This entry tracks the search for the strain along [010] under uniaxial stress that brings the mean nearest-neighbour distance of Ta2NbN3 (Imm2) to 2.198 Å, within 0.001 Å, using PET-MAD-S 1.6 calculations in UPET. Keep in mind that results exist only at -2.25, -1.5, -0.75 and 0 %.

At 0 %, the first result is 2.212 Å. The value so far is too high. Since stretching a crystal usually moves its atoms apart, the next setting to try is -0.75 %, which gives 2.207 Å. The last two points, joined by a straight line, hit the target at about -2.10 %. At -2.25 %, the nearest setting on offer, the result is 2.198 Å. That result is within the tolerance, which ends the search.